Finding a crystal with a chosen maximum zone-centre phonon frequency without LO shift among crystals of three elements

We look for a crystal among 12 crystals of three elements whose maximum zone-centre phonon frequency without LO shift is 662 cm⁻¹, to within 30 cm⁻¹. Each candidate is calculated in turn with r2SCAN, using the unnamed plane-wave code. The mean atomic mass of each candidate is already known and is listed in the following table.

| candidate | mean atomic mass (u) |
|---|---|
| NbCo2Ru (P4/mmm) | 78.0 |
| PdW2B2 (Immm) | 99.1 |
| TaMo3C4 (Pm-3m) | 64.6 |
| ScBO3 (R-3c) | 20.8 |
| Sc2GaN3 (C2/c) | 33.6 |
| Li2GeO3 (Cmc2_1) | 22.4 |
| ZnCdSe2 (Pmn2_1) | 83.9 |
| Si3CO8 (C2/m) | 18.7 |
| GaMoO4 (Cmmm) | 38.3 |
| TiAl2Ag (I-4m2) | 52.4 |
| CdSiAs2 (I-42d) | 72.6 |
| V2Zn5Pt (C222) | 78.0 |

Among crystals of three elements, a higher mean atomic mass has mostly gone together with a lower maximum zone-centre phonon frequency without LO shift in earlier results. The search uses this as a guide.

For TiAl2Ag, the first crystal calculated, the result is 327 cm⁻¹. The result lies below the target. We therefore move to a lower mean atomic mass and calculate Li2GeO3 (22.4 u), which yields 810 cm⁻¹. From a linear estimate through the last two results, the target lies near a mean atomic mass of 31.6 u. The closest remaining candidate is Sc2GaN3, at 33.6 u, which gives 665 cm⁻¹. It matches the target of 662 cm⁻¹ within the tolerance, and the search stops after three runs.